## The minimum direct gap of crystals of space group I-42m that contain oxygen and a search for a set value

Which of 10 crystals of space group I-42m that contain oxygen has a minimum direct gap of 4.05 eV, within 0.08 eV? We calculate the minimum direct gap for one candidate at a time, using optB88-vdW in VASP. The crystal structures were relaxed with r2SCAN before these calculations. The mean atomic mass of each candidate is already known. It is listed below.

```
candidate,mean atomic mass (u)
LaLuGa2O6,54.93
KLaHf2O6,63.10
ZrHf2SnO8,57.91
KLaTi2O6,36.97
LaScGa2O6,41.93
Rb3NbO8,39.78
KLaZr2O6,45.64
LaGa2BiO6,58.33
KLaSn2O6,51.14
LaYGa2O6,46.33
```

Among crystals of space group I-42m that contain oxygen, a higher mean atomic mass mostly goes with a larger minimum direct gap. This is known from earlier results. It guided my choice.

1. For Rb3NbO8, the first candidate, we get 3.01 eV.
2. The result is below the target. The next candidate should have a higher mean atomic mass. We choose KLaSn2O6, at 51.14 u. It gives 1.76 eV.
3. KLaSn2O6 did not behave as expected. Its result is further from the target. This shows that mean atomic mass is not the only factor. We keep searching. Since the result is too low, we look for a higher mean atomic mass. KLaHf2O6 has 63.10 u. Its result is 4.05 eV.

This is within the tolerance. So this crystal is the one, found after three runs.